Task: find, among 13 crystals that contain barium, a crystal whose Debye temperature is 320.1 K (tolerance 10.0 K). Method: PBEsol, program: VASP, one candidate per run. The candidates, with their known mean atomic mass:

| candidate | mean atomic mass (u) |
|---|---|
| BaSi2 (P4_132) | 64.50 |
| BaSnS2 (R-3m) | 80.04 |
| Ba4Sr2H3N3 (C2/m) | 64.13 |
| BaMg3S4 (Pm-3m) | 42.31 |
| Ba3PbF8 (Pm-3m) | 64.26 |
| BaSr2CaSb2O (I4mm) | 87.45 |
| Ba2RuSnO6 (Fm-3m) | 59.04 |
| BaGaGeH (P3m1) | 70.17 |
| BaPbF4 (P4/mmm) | 70.09 |
| BaSrScTaO6 (F-43m) | 54.69 |
| BaGa3Pt (I4mm) | 108.32 |
| Ba2ScTaO6 (P4/mmm) | 59.66 |
| Ba3SrCl8 (Pm-3m) | 65.27 |

The choice is guided by earlier results for crystals that contain barium: in these, a higher mean atomic mass mostly comes with a lower Debye temperature.

For BaSrScTaO6, the first candidate, the calculated Debye temperature is 532.7 K.

The last result is too high, so the next candidate has a higher mean atomic mass: BaSr2CaSb2O, with 87.45 u. It gives 235.1 K.

Fitting a straight line to the last two results gives a mean atomic mass of roughly 78.09 u. Of those left, BaSnS2 (80.04 u) is nearest, and its value is 256.8 K.

The linear estimate from the last two results is a mean atomic mass of about 58.42 u. The closest remaining candidate is Ba2RuSnO6, at 59.04 u, which gives 501.5 K.

A line through the last two points meets the target at a mean atomic mass of about 74.61 u. BaGaGeH, with 70.17 u, lies closest and yields 313.9 K.

This crystal meets the target 320.1 K within the tolerance, so it is the one sought. The search ends after five runs.